The density of SiC (wurtzite) as we varied the biaxial strain in the (0001) plane

What we set out to find was the biaxial strain in the (0001) plane that brought the density of SiC (wurtzite) to 3.040 g/cm³ within 0.010 g/cm³, using PBEsol calculations in VASP. Only the settings -1.5, 0, +1.5 and +3 % are admissible for the calculations.

We opened with a run at 0 %. It returned 3.214 g/cm³.

At this point the value was too high. We knew that stretching a crystal usually lowers its density, so we moved to +3 %, which gave 3.047 g/cm³.

That landed within the tolerance, which ended the search.